## Determination of the biaxial strain in the (001) plane at which Cs3AuGe4 (Pmmn) attains a target density

Calculations with MACE-MPA-0+D3(BJ) in MACE 0.3.16 were used to find the biaxial strain in the (001) plane that brings the density of Cs3AuGe4 (Pmmn) to 5.211 g/cm³ within 0.010 g/cm³. The computed settings are restricted to -1.2, 0, +1.2 and +2.4 %.

The first run, at 0 %, gives 5.119 g/cm³. Because stretching a crystal usually lowers its density and the present value is too low, setting -1.2 % was taken next. It gave 5.217 g/cm³. With this result inside the tolerance, the search is complete. It required two runs. The setting that would give exactly 5.211 g/cm³, interpolated between the runs, is about -1.13 %.